## Biaxial strain in the (001) plane as a handle on the band gap of Sr2ZrSnO6 (C2/m)

I looked for the biaxial strain in the (001) plane that brings the band gap of Sr2ZrSnO6 (C2/m) to 5.377 eV, within 0.010 eV, using HSE06@PBE in GPAW. The atomic positions and cells were relaxed with PBE first, and the calculations here were run on those structures. For reference, the setup only allows runs at -0.75, 0, +0.75 and +1.5 %.

The first run, at +0.75 %, gives 5.480 eV. That's too high, and from one run there's no telling which way to go, so the second run is at +1.5 %. It gives 5.378 eV. This one is inside the tolerance, which ends the search.